Using VASP with PBE, a series of runs is made to locate the biaxial strain in the (0001) plane at which the mean nearest-neighbour distance of ZnCdSeS (P3m1) matches 2.504 Å to within 0.001 Å. Calculations can be run only at the following settings: -1, 0, +1 and +2 %.

The search begins at 0 %, where the value is 2.487 Å.

It is known that stretching a crystal usually moves its atoms apart. With the present value too low, the search therefore moves to +2 %, which returns 2.504 Å.

This falls within tolerance, so the search is complete after two runs.